### Which of the crystals that contain antimony has the shear modulus we want?

Which of 14 crystals that contain antimony has a shear modulus of 26 GPa, within 1 GPa? I calculate the shear modulus with PET-OMAD-S in UPET 0.3.1, one candidate at a time.

Before starting, I list the volume per atom of the candidates, which earlier calculations have already provided.

| candidate | structure | volume per atom (Å³) |
|---|---|---|
| Ga2In3Sb4P | R3m | 30.18 |
| Ca2SbI | R-3m | 33.32 |
| AlIn4Sb4As | R-3m | 25.55 |
| Al2In2SbP3 | Cmm2 | 24.76 |
| SrCaMg4Sb4 | C2/m | 28.64 |
| Al2Ga3Sb4As | Cm | 27.50 |
| Ga3In3Sb2AsP3 | Cm | 25.79 |
| In2Bi3Sb | P-6m2 | 30.65 |
| PbSb2O6 | P-31m | 14.74 |
| Ga5SbAs2P2 | I-4m2 | 22.67 |
| TaNbSb2 | Cm | 20.72 |
| Al2In4SbAs5 | Cm | 27.32 |
| Al3Sb2As | P3m1 | 26.99 |
| Ga4SbAsP2 | I-42m | 22.63 |

In earlier results for crystals that contain antimony, the volume per atom and the shear modulus mostly move in opposite directions: a larger volume per atom usually means a lower shear modulus. I let this guide the search.

The first candidate is Al2In2SbP3, and its shear modulus comes out as 30 GPa.

The result is above the target. I therefore choose Ga3In3Sb2AsP3, with a larger volume per atom of 25.79 Å³, and get 28 GPa.

Since the value is too high, I move to Al3Sb2As, whose volume per atom is larger at 26.99 Å³. The result is 29 GPa.

The rule of thumb fails for Al3Sb2As, whose result moved away from the target. Clearly volume per atom does not decide everything. I continue. I need a lower value, so I go to a crystal with a larger volume per atom. For Al2Ga3Sb4As, with 27.50 Å³, I get 29 GPa.

I need a lower value, so I go to a crystal with a larger volume per atom. For SrCaMg4Sb4, with 28.64 Å³, I get 26 GPa.

It matches the target of 26 GPa within the tolerance, so this is the crystal I was looking for.